This entry seeks the share of Ge replaced by Al at which RuGe (CsCl type) has a Debye temperature of 420.63 K. A deviation of 5.00 K is accepted. The runs use PET-OMAD-S in UPET. The permitted settings are 0, 25, 50, 75 and 100 %. Runs at other settings are not possible.

Run one is at 0 %. It gives 394.83 K. The first setting tried was the outermost one available. The value it produced was too low. Only one direction is left open. The next run uses 25 % and returns 423.71 K. This value counts as a match for the target of 420.63 K. The search ends here. By interpolation, the value of 420.63 K lies at about 22.3 %.